To find which of 12 crystals that contain silicon has a minimum direct gap of 1.747 eV within 0.200 eV, I calculated the candidates one by one using SIESTA 5.4.2 at the PBEsol+D3 level. I list below the mean nearest-neighbour distance of the candidates, as known from earlier calculations.

```
candidate            mean nearest-neighbour distance (Å)
ZnCdSi2As4 (I-4)                                  2.4037
SiO2 (P6_222)                                     1.6222
CdCu2SiSe2S2 (Fmm2)                               2.2664
SiO2 (rutile)                                     1.7690
SiO2 (I4_1/amd)                                   1.7647
ZnSiN2 (R3m)                                      1.7761
Si2PbC3 (P3m1)                                    1.9329
Si2GeO6 (C222)                                    1.6385
Ag2SiF6 (Fm-3m)                                   1.9279
Si4GeC5 (R3m)                                     1.8997
ZnSiN2 (Pna2_1)                                   1.8139
SiO2 (fluorite)                                   1.9709
```

Earlier results show a tendency among crystals that contain silicon: a larger mean nearest-neighbour distance mostly goes with a smaller minimum direct gap. This served as a guide for the choice.

I began with SiO2 (rutile), which gave 5.264 eV. To bring the value down, I chose SiO2 (fluorite), whose mean nearest-neighbour distance is larger at 1.9709 Å. Its result was 1.750 eV. With this result inside the tolerance, this crystal is the one sought, found after two runs.